A value of the pressure is sought for which TaWTe2Se2 (P3m1) has a mean nearest-neighbour distance of 2.6341 Å, within 0.0020 Å. The mean nearest-neighbour distance is calculated with rev-vdW-DF2 using VASP. The available settings are restricted to 0, 2, 4 and 8 GPa.

Starting at 0 GPa, the calculation yields 2.6444 Å. A value that is too high has been obtained up to this point. Given that pressure usually brings the atoms closer together, the next run is made at 4 GPa. The result is 2.6248 Å. The last two runs, joined by a straight line, put the target at roughly 2.1 GPa. The run is made at 2 GPa, the nearest available setting, and gives 2.6341 Å. With this result inside the tolerance, the search is complete after three runs.